Target: a mean nearest-neighbour distance of 2.104 Å for HfTiB2 (Pmc2_1), within 0.002 Å. Setting varied: biaxial strain in the (001) plane. Method: PET-OMat-S in UPET 0.3.1. The data set covers -4.5, -3, -1.5 and 0 % and no other settings.

Run 1 is at -3 %. The result is 2.087 Å. The current value is too low. The next setting is 0 %, because stretching a crystal usually moves its atoms apart. The result is 2.120 Å.

A linear estimate from the last two runs gives about -1.5 %. We run at the nearest setting, -1.5 %, and get 2.104 Å. The target is met within the tolerance. The search ends after three runs.